I sought the share of S replaced by Se at which the lattice parameter c of Li2GeS3 (Cc) comes to 6.6010 Å with a tolerance of 0.0200 Å, running PBE calculations in the unnamed plane-wave code at several settings. Calculations are available only at the following settings: 0, 33.3, 66.7, 83.3 and 100 %.

The run at 33.3 %, with which I began, gives 6.5605 Å. That is too low, but from one point alone I cannot tell which direction raises it. I therefore tried 0 % and obtained 6.4886 Å. The straight line through the previous two results meets the target near 52 %. I chose 66.7 % as the closest setting and obtained 6.6050 Å. The result falls within the tolerance, and three runs were enough to reach it.